Selecting from crystals that contain aluminium by maximum zone-centre phonon frequency without LO shift

Task: among 12 crystals that contain aluminium, find one whose maximum zone-centre phonon frequency without LO shift is 1939 cm⁻¹, within 20 cm⁻¹. Candidates are computed one after another. We use PET-OMAD-S in UPET. The table below lists the known mean atomic mass of each candidate.

```
candidate	mean atomic mass (u)
Ti2Al5Mo (P4/mmm)	40.82
AlH3 (R-3c)	7.50
Al3Cu4 (C2/m)	47.88
Al4CuIr (I422)	60.62
Al6Cu3Ir (P3m1)	54.48
CaAl2Te4 (P-42m)	86.35
AlGa4N5 (R3m)	37.59
AlAg2Pt2As (P4mm)	117.97
Al3Cu2 (P-3m1)	41.61
Al4SbAsN2 (P-42m)	41.58
Al5Ag3 (P4/mmm)	57.31
Al3CuPtRh (Pmmm)	73.75
```

Earlier results for crystals that contain aluminium show a pattern. Those with a higher mean atomic mass mostly have a lower maximum zone-centre phonon frequency without LO shift. This guides the choice.

1. First candidate: Al4CuIr, with a maximum zone-centre phonon frequency without LO shift of 337 cm⁻¹.
2. The value is too low. We choose AlH3, whose mean atomic mass is lower, at 7.50 u. It returns 1934 cm⁻¹.

1934 cm⁻¹ is close enough to 1939 cm⁻¹. So AlH3 is the answer, found after two runs.